This brief seeks the share of Hg replaced by Cd that brings the lattice parameter a of Hg5Te4S (Imm2) to 4.528 Å within 0.001 Å, using PBEsol in VASP. Runs can be performed only at 0, 20, 60, 80 and 100 %.

Starting at 60 % gives 4.518 Å.

The value is too low. With only one run the direction is unknown, so a second run follows at 80 %, giving 4.516 Å.

That moved away from the target. Going the other way, to 20 %, gives 4.528 Å.

This is within the tolerance, so the search ends.

All runs described above are listed below in the order in which they were carried out.

| share replaced (%) | a (Å) |
|---|---|
| 60 | 4.518 |
| 80 | 4.516 |
| 20 | 4.528 |